### The effective electron mass of crystals that contain selenium and a search for a target value

Here we search 16 crystals that contain selenium for an effective electron mass of 0.663 mₑ. The tolerance is 0.020 mₑ. We calculate one candidate after the other with PBEsol in the unnamed code.

We already know the minimum direct gap of each candidate from earlier calculations:

| candidate | minimum direct gap (eV) |
|---|---|
| Mg2ZnCdSe4 (I-42m) | 1.589 |
| Sc2SeS2 (I-4m2) | 0.511 |
| Ga2HgSe2 (C2/m) | 1.013 |
| Li2Al2SeS3 (C2) | 3.201 |
| Cd2SeS (R3m) | 0.634 |
| Na4SeSO8 (F222) | 3.810 |
| Li2H6SeSO10 (P1) | 4.082 |
| BaNa2SiSe4 (I-42m) | 2.175 |
| Cd2Pb2Te3Se (P3m1) | 1.352 |
| MgCdSeS (Pmm2) | 1.583 |
| Al2GeSe (I-42d) | 1.299 |
| Mg3Cd3SeS5 (Pmm2) | 0.958 |
| Mg4BeSe5 (I-4) | 2.648 |
| ZnSe (R3m) | 1.256 |
| Ga2Cu2Se3S (C2) | 0.299 |
| Zn3CdSeS3 (R3m) | 1.432 |

Earlier results give us a rule of thumb for crystals that contain selenium. When the minimum direct gap is larger, the effective electron mass is mostly larger too. This guides which candidate we try.

We begin with Ga2HgSe2 and get 0.115 mₑ. The result is too low. We move to a larger minimum direct gap and take Na4SeSO8 (3.810 eV). It gives 0.656 mₑ. It meets the target within the tolerance. We have found our crystal.